Screening crystals that contain lead for a given volume per atom

Among 12 crystals that contain lead, we look for one with a volume per atom of 24.841 Å³, within 0.700 Å³. Each candidate is calculated in turn with vdW-DF-cx in VASP.

The table below gives the known mean atomic mass of every candidate.

| candidate | structure | mean atomic mass (u) |
|---|---|---|
| Li2PbBiSb | P4mm | 110.4 |
| HgPbS2 | P-4m2 | 118.0 |
| HgPbSe2 | P-4m2 | 141.4 |
| Sn2PbP2 | P-4m2 | 101.3 |
| VGaPb2O6 | P4/mmm | 63.1 |
| ZnPbTe2 | P3m1 | 131.9 |
| ZnPbSe2 | P3m1 | 107.6 |
| Mg2PbP2 | P-4m2 | 63.6 |
| HgPbTe2 | P-4m2 | 165.7 |
| TiPbSeO2 | Pmm2 | 73.2 |
| Li2PbBiP | P4mm | 92.2 |
| Li2PbBiN | P4mm | 88.8 |

Within crystals that contain lead, earlier results link a higher mean atomic mass to a larger volume per atom in most cases. This points the search to the next candidate.

For HgPbTe2, calculated first, the result is 40.806 Å³.

Too high. The next candidate should have a lower mean atomic mass, so we take ZnPbSe2 (107.6 u). Its result is 29.280 Å³.

Based on a straight line through the last two values, the target lies at a mean atomic mass of approximately 85.2 u. The closest candidate not yet calculated is Li2PbBiN, at 88.8 u, and its result is 19.202 Å³.

The last two results, joined by a straight line, reach the target at a mean atomic mass of about 99.3 u. Next comes Sn2PbP2, the closest left at 101.3 u, which gives 24.575 Å³.

The search stops here, since this crystal meets the requirement. It took four runs.